I want to find, among 12 crystals that contain tin, one with an elastic constant C12 of 54 GPa, within 3 GPa. I compute the candidates one after another with MACE-MPA-0 in MACE. The table below lists the volume per atom of each candidate, taken from earlier calculations.

| candidate | structure | volume per atom (Å³) |
|---|---|---|
| KSn2BiO6 | P4/mmm | 13.7 |
| CuSnP2 | I-42d | 21.8 |
| GeSn2C | R3m | 22.2 |
| Fe3GeSn | R3m | 15.0 |
| Mg2TiSnO6 | R3 | 11.2 |
| Hf3Sn3N8 | R-3m | 13.5 |
| CaSnSO2 | P4/mmm | 17.1 |
| InCuSn2O6 | R3 | 12.8 |
| Sn4Se3S5 | R3m | 25.4 |
| EuSnN2 | P3m1 | 17.9 |
| Si6SnPb | P-42m | 24.5 |
| Cu3AgPd2Sn2 | R3m | 16.0 |

For crystals that contain tin, earlier results show the volume per atom and the elastic constant C12 mostly moving in opposite directions: a larger volume per atom, a lower elastic constant C12. I choose the candidates with this in mind.

I begin with KSn2BiO6 and obtain an elastic constant C12 of 75 GPa. Too high. The next candidate has a larger volume per atom: CaSnSO2 (17.1 Å³). The result is 85 GPa. The result for CaSnSO2 moved away from the target, against the rule of thumb. The volume per atom is clearly not all that counts. I continue the search. With the result above the target, I go to a larger volume per atom and calculate CuSnP2 (21.8 Å³). It gives 53 GPa. The result is close enough to 54 GPa, so this crystal is my answer.